In this example we had 11 crystals of four elements and wanted to find one with a longitudinal speed of sound of 5.21 km/s, within 0.10 km/s. We calculated the longitudinal speed of sound with PET-OMAD-S in UPET, one candidate at a time. We began by looking up the volume per atom of each candidate, which earlier calculations had already provided. These values are collected here.

```
candidate    structure  volume per atom (Å³)
Mg3Zn3TeS5        P3m1                 22.34
ScAlGaN3          I4mm                  9.75
Zn3HgSe2S2        P3m1                 22.18
Li4Zn3CdAs4      P-43m                 17.74
Cd8TeSe3S4        P3m1                 27.09
MgSc2AlAg4      P4/nmm                 17.80
Zn2Cd3Se2S3         Cm                 23.58
ZrW2MoN4          P3m1                 10.38
Al2InAsP2        I-4m2                 22.80
HfSiGe4N8          R3m                 10.29
ZrHfPd2Si4          Pm                 15.83
```

Among crystals of four elements, a larger volume per atom had mostly gone together with a lower longitudinal speed of sound in earlier results. This pattern helped us decide which candidate to try. The first candidate was MgSc2AlAg4, and its longitudinal speed of sound came out as 4.34 km/s. This was too low, so next we chose a crystal with a smaller volume per atom: ZrHfPd2Si4, whose volume per atom is 15.83 Å³. It gave 5.00 km/s. We were below the target. Following the rule of thumb, we tried ZrW2MoN4, whose volume per atom of 10.38 Å³ is smaller. The result was 7.05 km/s. After three runs, the search ended without finding the crystal. The results, together with the rule we followed, put its volume per atom between 10.38 Å³ and 15.83 Å³. None of the remaining candidates lay in that window. The nearest value we obtained was 5.00 km/s, for ZrHfPd2Si4.